Transverse strain of ScInN2 (P4/mmm) and the strain along [001] under uniaxial stress required for a given value

The transverse strain of ScInN2 (P4/mmm) is to be brought to −0.214 %, within 0.030 %, by adjusting the strain along [001] under uniaxial stress. Each run is an LDA calculation in VASP. The available runs are limited to the settings -1, -0.5, +0.5 and +1 %.

At −1 %, the starting point, the result is 0.278 %. Given that a crystal that is stretched in one direction usually shrinks across it, a value that is too high points towards −0.5 %. The run at that setting gives 0.136 %. From the last two runs, a linear estimate puts the target at about +0.73 %. At +0.5 %, the nearest setting to this, the result is −0.133 %. A straight line through the last two runs reaches the target at about +0.80 %. The nearest available setting, +1 %, gives −0.261 %. Between the adjacent settings +0.5 % and +1 % the result passes through the target of −0.214 %, but neither value is within the tolerance. The best available is +1 %, at −0.261 %. By linear interpolation the target would be reached at about +0.82 %.